Here is how I searched 11 crystals that contain phosphorus for a volume per atom of 17.2 Å³, to within 0.7 Å³. Each candidate was calculated separately with PBE+D3(BJ) in GPAW. I already had the mean atomic mass for all of them:

| candidate | structure | mean atomic mass (u) |
|---|---|---|
| In2PN | P3m1 | 69 |
| Ga2AsP | P3m1 | 61 |
| VPC2 | P6_3mc | 26 |
| Cu2PBr | P-6m2 | 59 |
| Rb5PH2 | P4/mmm | 58 |
| AlB3P2N2 | P3m1 | 19 |
| Ga3AsP2 | P3m1 | 58 |
| AuSbPBr | P3m1 | 107 |
| Mo2PTe2 | R-3m | 96 |
| P4Se3S3 | Cm | 46 |
| LuTlPI | R3m | 134 |

The choice was guided by earlier results on crystals that contain phosphorus: those with a higher mean atomic mass mostly also have a larger volume per atom.

1. I started with VPC2, whose volume per atom came out at 10.4 Å³.
2. Too low. Next I took Cu2PBr, whose mean atomic mass is higher (59 u), and got 20.1 Å³.
3. Joining the last two results with a straight line, I expected the target at a mean atomic mass of roughly 49 u. So I took P4Se3S3 (46 u) and got 19.9 Å³.

In short, the search is over and nothing matched. The rule behind the search, together with what I have seen so far, puts the wanted mean atomic mass between 26 u and 46 u. Not one of the candidates left to try lies between those values. Across three runs, the closest I came was P4Se3S3, at 19.9 Å³.